**Searching among crystals that contain indium for a wanted formation energy**

The task is to find, among 13 crystals that contain indium, a crystal with a formation energy of -2.5200 eV/atom, give or take 0.0800 eV/atom. Calculations with PBEsol, carried out in Quantum ESPRESSO, are made for one candidate after another.

The table below lists, for each candidate, the volume per atom obtained in earlier calculations.

| candidate | volume per atom (Å³) |
|---|---|
| ScAl2InN4 (Cm) | 12.6 |
| In2SnO5 (Pnma) | 14.1 |
| Hf2InCuO6 (R3) | 12.3 |
| AlGa6InO12 (P1) | 10.8 |
| Ti3InN4 (Pm-3m) | 10.2 |
| In2GeSnO7 (Cm) | 13.7 |
| In7Sb3As4 (R3m) | 31.0 |
| AlIn5N6 (P31m) | 14.5 |
| ScAlIn2N4 (I-4m2) | 11.2 |
| AlInSe2 (C2/c) | 24.9 |
| Ga2InTl3C3 (P-62m) | 18.7 |
| ZnIn2S4 (spinel) | 21.1 |
| InAgSe2 (P3m1) | 27.5 |

Earlier results for crystals that contain indium show that those with a larger volume per atom mostly have a higher formation energy as well. This trend guides the choice of which candidate to try next. The first candidate is In7Sb3As4, and its formation energy comes out as -0.1144 eV/atom. Being above the target, the result points toward a smaller volume per atom, so we calculate Hf2InCuO6 (12.3 Å³) and find -2.5017 eV/atom. The target is met by Hf2InCuO6, at -2.5017 eV/atom. This took two runs.